**The volume per atom of crystals that contain iron and the search for a target value**

The question in this part is which of 10 crystals that contain iron has a volume per atom of 15.815 Å³, within 0.100 Å³, where the volume per atom is calculated for one candidate at a time with EAM in LAMMPS 22 Jul 2025. Since the mean atomic mass is already available for every candidate, it is given in the following table.

```
candidate,structure,mean atomic mass (u)
Fe2Co3Ni2Pt7,P4mm,126.5
Fe8Co4NiPd3,Pmm2,66.3
FeCo6Pt,P4/mmm,75.6
FeCo2Ni,P2/m,58.1
Fe7Ni3Pt4,Pm,96.2
Fe3CoPd8,P2/m,89.8
Fe3Co2Cu7,P-4m2,60.9
Fe5Co2Ni3,P4/mmm,57.3
Ta3Fe,Fm-3m,149.7
FeW,Cmmm,119.8
```

Since earlier results for crystals that contain iron show that a higher mean atomic mass generally comes with a larger volume per atom, this was used as a guide in the search.

The search begins with Fe8Co4NiPd3, for which the calculation gives 12.232 Å³. As this is too low, a crystal with a higher mean atomic mass was needed, so Ta3Fe (mean atomic mass of 149.7 u) came next and gave 15.774 Å³. As this falls within the allowed deviation from 15.815 Å³, this crystal is the one that was sought, and the search stopped here.